Goal: find the biaxial strain in the (11-20) plane at which NiBiO3 (R3c) has a volume per atom of 11.939 Å³, within 0.030 Å³. We use PBE calculations in VASP 6.6.1. The data set covers 0, +1.5, +3 and +4.5 % and no other settings.

The search begins at 0 %, with a result of 11.762 Å³. So far the result is too low. We know that stretching a crystal usually gives it more volume. This points to +1.5 %, which gives 11.957 Å³. The result is within the tolerance, so no further run is needed.